On the strain along [0001] under uniaxial stress required for a prescribed volume per atom of CuAg (R-3m)

This section determines the strain along [0001] under uniaxial stress at which the volume per atom of CuAg (R-3m) equals 15.298 Å³ to within 0.010 Å³, using MACE-MPA-0 calculations in MACE 0.3.16. Calculations can be carried out only at -1.5, -0.75, 0, +0.75 and +1.5 %.

The initial run is made at 0 % and yields 15.244 Å³.

The current value is too low. It is known that stretching a crystal usually gives it more volume. The search therefore moves to +1.5 %, which yields 15.352 Å³.

Linear estimation from the last two results places the target near +0.75 %. The closest setting available is +0.75 %, where the value is 15.296 Å³.

Since this is within the tolerance, the search terminates here, having required three runs.

A complete record of the runs described above, in the order in which they were made, is given in the following table.

| strain (%) | volume per atom (Å³) |
|---|---|
| 0 | 15.244 |
| 1.5 | 15.352 |
| 0.75 | 15.296 |